Among 8 crystals of space group I4/m, I searched for one whose band gap equals 2.68 eV to within 0.06 eV, using PBEsol+U calculations in SIESTA 5.4.2, one candidate at a time. I took the geometries from a prior relaxation with PBE.

For all candidates, the mean atomic mass is known beforehand. The values are listed below.

| candidate | mean atomic mass (u) |
|---|---|
| PbZrO3 | 69 |
| SnPbO3 | 75 |
| Sr2TiPbO6 | 53 |
| Sr2TiSnO6 | 44 |
| HfPbO3 | 87 |
| Sr2ZrTiO6 | 41 |
| Sr2HfTiO6 | 50 |
| PbTiO3 | 61 |

To choose among the candidates, I relied on earlier results for crystals of space group I4/m: in these, the band gap is mostly smaller where the mean atomic mass is higher. Starting with Sr2TiSnO6, I obtain 2.79 eV. The value is above the target. Moving to a higher mean atomic mass, I calculated Sr2HfTiO6, whose mean atomic mass is 50 u, and found 2.90 eV. This does not follow the rule of thumb: Sr2HfTiO6 lies further from the target. The mean atomic mass alone therefore does not decide the result, and I continued. Since the result exceeds the target, the next candidate has a higher mean atomic mass. I took PbTiO3 (61 u) and obtained 2.66 eV. This crystal is therefore the one I was looking for.